Which pressure brings the minimum direct gap of Cd4SeS3 (Cm) to 1.142 eV, within 0.009 eV? PBE+D3(BJ) calculations in GPAW give the answer. Runs are possible only at 0, 2, 4 and 6 GPa.

A first run at 4 GPa yields 1.088 eV. The result is too low. To find the direction, a second run is made at 0 GPa, which gives 0.959 eV. From the last two runs, a straight line points to about 5.7 GPa. Running at the nearest setting, 6 GPa, gives 1.143 eV. This is within tolerance of the target, so the search ends.